Which of the crystals that contain potassium reaches the wanted effective electron mass?

We search 8 crystals that contain potassium for one with an effective electron mass of 0.30 mₑ, within 0.01 mₑ, and calculate each candidate in turn with r2SCAN in GPAW.

Earlier calculations give the minimum direct gap for every candidate, as the following table shows.

\begin{tabular}{lr}
\hline
candidate & minimum direct gap (eV) \\
\hline
Rb2KInF6 (Fm-3m) & 6.422 \\
KCaCO3F (P-6m2) & 4.984 \\
KTeCN (Pbcm) & 3.269 \\
K5LiSe3 (P-62m) & 1.863 \\
KInTe2 (I4/mcm) & 1.581 \\
CsKI2 (P-3m1) & 4.399 \\
K2IBr (P4/mmm) & 4.731 \\
K2GeSnI6 (Pm) & 2.316 \\
\hline
\end{tabular}

For crystals that contain potassium, earlier results link a larger minimum direct gap to a larger effective electron mass in most cases, and we pick candidates accordingly.

For KCaCO3F, the first candidate, we get 0.61 mₑ.

This is too high, so we move to a crystal with a smaller minimum direct gap: K5LiSe3, with 1.863 eV. It gives 0.33 mₑ.

We need a lower result, so we take KInTe2, with a smaller minimum direct gap of 1.581 eV. The calculation gives 0.30 mₑ.

So this crystal is the one we look for, found after three runs.